**Fe2Co2NiPt (Amm2): finding the biaxial strain in the (010) plane that gives the wanted density**

This entry records a search over biaxial strain in the (010) plane for Fe2Co2NiPt (Amm2). The target is a density of 11.397 g/cm³, within 0.020 g/cm³, and each run is a PBEsol calculation in VASP 6.6.1. The available runs cover -1.2, 0, +1.2 and +2.4 % and nothing in between.

Starting at +2.4 %, I obtain 11.363 g/cm³.

With the value too low, I used what is known from physics: stretching a crystal usually lowers its density. That pointed me to +1.2 %, and the run gave 11.460 g/cm³.

The search ends without a match. The target, 11.397 g/cm³, falls between the results for the neighbouring settings +1.2 % and +2.4 %, and neither of them is close enough. I list +2.4 % as the nearest, with 11.363 g/cm³. Interpolating linearly between the two, I would expect the target at about +2.0 %.